**Finding the biaxial strain in the (001) plane that gives Ni7Pd (P2/m) a chosen density**

Runs with MEAM in LAMMPS are used to find the biaxial strain in the (001) plane that brings the density of Ni7Pd (P2/m) to 9.12 g/cm³, within 0.03 g/cm³. The choice is limited to -1.5, 0, +1.5 and +3 %, since runs are possible only there.

The first result, at 0 %, is 9.30 g/cm³.

+3 % comes next and gives 8.95 g/cm³. It was chosen because the value so far is too high and stretching a crystal usually lowers its density.

Through the last two results, a straight line meets the target at about +1.5 %, so the next run is at +1.5 %. It gives 9.12 g/cm³.

That lies close enough to the target of 9.12 g/cm³, and the search stops here.